## Which biaxial strain in the (0001) plane brings Ta5MoN6 (P-6m2) to the wanted volume per atom?

We calculate the volume per atom of Ta5MoN6 (P-6m2) with PET-MAD-S 1.6 in UPET at several values of the biaxial strain in the (0001) plane, and stop when it reaches 10.66 Å³ within 0.03 Å³. At present the workflow accepts just the settings -1.2, 0, +1.2 and +2.4 %.

Our first run uses −1.2 % and returns 10.42 Å³.

The result so far is too low. Since stretching a crystal usually gives it more volume, the search moves to +1.2 %, which gives 10.86 Å³.

Drawing a straight line through the last two results, we expect the target at about +0.1 %. The closest setting we can use is 0 %, which gives 10.64 Å³.

The value is close enough to 10.66 Å³, so no further runs follow.

The next table summarizes all runs described above, in the order in which we carried them out.

| strain (%) | volume per atom (Å³) |
|---|---|
| −1.2 | 10.42 |
| 1.2 | 10.86 |
| 0 | 10.64 |